Which pressure gives Al4C3 (R-3m) a mean nearest-neighbour distance of 1.9508 Å, within 0.0030 Å? Runs with AM05 in VASP 6.6.1 are used to find it. Runs are available only at 0, 4, 8, 12 and 16 GPa.

Run one is at 0 GPa and gives 1.9649 Å. So far the result is too high. Because pressure usually brings the atoms closer together, the search moved to 4 GPa. That run gave 1.9504 Å. This value lies close enough to the target of 1.9508 Å. The search is complete.